Goal: find the strain along [0001] under uniaxial stress at which the minimum direct gap of GaInCu2O4 (P-6m2) reaches 0.699 eV, within 0.006 eV. Calculations with PBEsol in VASP. The crystal structures used here had been relaxed with PBE. We can compute at -0.75, 0, +0.75 and +1.5 %, and at no setting in between.

Run 1: +1.5 %, result 0.655 eV. Run one sat at the edge of the available settings and came out too low. With one side left to search, 0 % is next. Result: 0.733 eV. The last two runs put the target at about +0.65 % on a straight line. The closest setting, +0.75 %, gives 0.695 eV. That meets the target of 0.699 eV within tolerance. Search closed after three runs.

The table below lists every run from this entry in order of execution.

```
strain (%)  minimum direct gap (eV)
1.5                           0.655
0                             0.733
0.75                          0.695
```